**Picking a crystal by its maximum gap near the Fermi level from point defects in crystals that contain oxygen**

The task is to find, among 10 point defects in crystals that contain oxygen, a crystal whose maximum gap near the Fermi level is 0.6 eV within 0.1 eV. I run PBE+D3 in SIESTA for one candidate after another. Here is the change in volume per atom of each candidate, as known from previous calculations.

\begin{tabular}{lrrr}
\hline
candidate & crystal structure & defect & change in volume (\%) \\
\hline
SiO2 & P6\_322 & Sn-doped, cell of 36 atoms & 2.46 \\
GeSnO4 & Cmmm & Al-doped, cell of 24 atoms & -0.37 \\
Mg2Zn3O5 & R3m & 6.67\% N & 0.04 \\
Zn2CdO3 & P3m1 & Ga-doped, cell of 36 atoms & -1.66 \\
MgZn4O5 & I-4m2 & 20\% Cl & 17.53 \\
SnSiO4 & Cmmm & Bi-doped, cell of 24 atoms & 3.88 \\
MgZn3O4 & I-42m & Ga-doped, cell of 32 atoms & 1.16 \\
Mg6ZnSnO8 & C2/m & 16.7\% Al & 1.29 \\
NaLiAl2O4 & Pc & Zn-doped, cell of 32 atoms & 2.19 \\
ZnO & wurtzite & 4.17\% Al & -0.05 \\
\hline
\end{tabular}

Among point defects in crystals that contain oxygen, earlier results show that a larger change in volume per atom mostly comes with a larger maximum gap near the Fermi level. So I use the change in volume per atom to decide which candidate to try. The first candidate is ZnO with 4.17% Al, and its maximum gap near the Fermi level comes out as 1.0 eV. Since the value is too high, I move to Ga-doped Zn2CdO3, whose change in volume per atom is smaller at −1.66 %. The result is 0.2 eV. I draw a straight line through the last two points and read off a change in volume per atom of about −0.86 %. Among those left, Al-doped GeSnO4 (−0.37 %) is nearest, and I get 0.7 eV. The result for Al-doped GeSnO4 is 0.7 eV, which meets the target. I stop here after three runs.